The aim is to find, among 11 crystals of space group I-42d, a crystal whose effective electron mass is within 0.01 mₑ of 0.44 mₑ. Each candidate is calculated in turn with mBJ in VASP 6.6.1. Before the calculations, each structure was relaxed with r2SCAN. The table lists the band gap of each candidate from previous calculations.

| candidate | band gap (eV) |
|---|---|
| CaGeH2O4 | 6.642 |
| MgSiAs2 | 1.898 |
| BaGeH2O4 | 6.722 |
| BeGeAs2 | 1.250 |
| SiO2 | 9.183 |
| ZnBeS2 | 4.378 |
| CdSiAs2 | 1.461 |
| ZnGeP2 | 1.905 |
| Zn2SiO4 | 4.857 |
| ZnSnO2 | 0.639 |
| GePbH2O4 | 5.317 |

Previous results for crystals of space group I-42d link a larger band gap mostly to a larger effective electron mass, and the choice is based on this. We start with CaGeH2O4, whose effective electron mass comes out as 0.57 mₑ. This is too high, so a crystal with a smaller band gap follows: GePbH2O4 (5.317 eV), which gives 1.81 mₑ. The result for GePbH2O4 moved away from the target, against the rule of thumb, so the band gap is not all that counts. The search continues. A smaller band gap should lower the result, so BeGeAs2 (1.250 eV) is calculated next, giving 0.35 mₑ. A straight line through the last two results puts the target at a band gap of about 1.501 eV. Of those left, CdSiAs2 (1.461 eV) comes nearest and gives 0.11 mₑ. Contrary to the rule of thumb, the result moved away from the target with CdSiAs2. Factors other than the band gap play a role, and we go on. A larger band gap should raise the result, so ZnBeS2 (4.378 eV) is calculated next, giving 0.44 mₑ. This is the crystal sought, and the search ends.